Which of the crystals that contain gallium has the wanted mean nearest-neighbour distance

Goal: a mean nearest-neighbour distance of 2.411 Å, within 0.020 Å. Candidates: 8 crystals that contain gallium. Method: SevenNet-0+D3(BJ) in SevenNet, one candidate per run. The candidates and their known mean atomic mass are listed here.

| candidate | mean atomic mass (u) |
|---|---|
| Ga3In2N5 (R3m) | 50.88 |
| GaInAs2 (P-4m2) | 83.60 |
| La4GaAgO8 (C2/m) | 61.52 |
| GaInP2 (Pmn2_1) | 61.62 |
| GaSbAs2 (R3m) | 85.33 |
| Ga4BiSb3 (P-4m2) | 106.64 |
| LaGa2BiO6 (R3) | 58.33 |
| GaIn3As4 (P-43m) | 89.23 |

Among crystals that contain gallium, earlier results link mean atomic mass and mean nearest-neighbour distance. A higher mean atomic mass mostly means a larger mean nearest-neighbour distance. We pick candidates on that basis. First candidate: GaSbAs2. Result: 2.531 Å. Too high. Next is GaInP2, whose mean atomic mass is lower (61.62 u). The result is 2.401 Å. This is the crystal we were looking for.